Which of 8 crystals of space group R-3c has a lattice parameter a of 5.866 Å, within 0.020 Å? The lattice parameter a is calculated with TPSS in VASP, one candidate at a time. The mean atomic mass of each candidate is already known:

| candidate | mean atomic mass (u) |
|---|---|
| CsSrF3 | 56 |
| MgCO3 | 17 |
| YAlO3 | 33 |
| CaNbO3 | 36 |
| SrSnO3 | 51 |
| SrTiO3 | 37 |
| SrHfO3 | 63 |
| SrNbO3 | 46 |

Guide for crystals of space group R-3c, from earlier results: a higher mean atomic mass mostly comes with a larger lattice parameter a. For YAlO3, the first candidate, the result is 5.279 Å. Too low. Next comes SrNbO3, with a higher mean atomic mass of 46 u, giving 5.732 Å. A linear estimate gives a mean atomic mass of about 50 u. The closest remaining candidate is SrSnO3, at 51 u, with 5.806 Å. The last two results, on a straight line, call for a mean atomic mass near 55 u. CsSrF3 comes closest with 56 u and gives 6.804 Å. After four runs, the search stops without a result. The results so far and the rule behind the search put the mean atomic mass of the wanted crystal between 51 u and 56 u. No untried candidate lies in that range. The closest result was SrSnO3, with 5.806 Å.